Which of the crystals that contain palladium has the wanted volume per atom

Which of 12 crystals that contain palladium has a volume per atom of 14.38 Å³, within 0.40 Å³? The volume per atom is calculated with PBE in VASP, one candidate at a time. Known mean atomic mass of the candidates:

| candidate | structure | mean atomic mass (u) |
|---|---|---|
| MgTiPd2 | P4/mmm | 71.3 |
| FeCoPd | P3m1 | 73.7 |
| MnPd4Rh | Pnma | 97.3 |
| Pd2BiAsBr2 | P2_1 | 109.4 |
| Cu6PdSn | P4/mmm | 75.8 |
| NaAgPdH4 | P4/nmm | 34.5 |
| FeCoNi2PdPt3 | Pmm2 | 115.5 |
| Ni5Pd3Si8 | Pm | 52.3 |
| CaPd | CsCl type | 73.2 |
| InAuPd3Sn | P3m1 | 125.0 |
| PdPt3 | Cu3Au type | 172.9 |
| CrPdO2 | C2/m | 47.6 |

In earlier results for crystals that contain palladium, mean atomic mass and volume per atom mostly rise together. A candidate with a higher mean atomic mass is therefore expected to have a larger volume per atom.

For Cu6PdSn, the first candidate, the volume per atom comes out as 13.75 Å³. Below the target. Pd2BiAsBr2 has a higher mean atomic mass, 109.4 u, and gives 25.79 Å³. That is too high, so the next candidate has a lower mean atomic mass: MnPd4Rh, at 97.3 u. It gives 14.85 Å³. The search for 14.38 Å³ ends without a match. Results so far and the search rule point to a mean atomic mass between 75.8 u and 97.3 u. None of the remaining candidates lies there. Of all three runs, the one for MnPd4Rh came closest, at 14.85 Å³.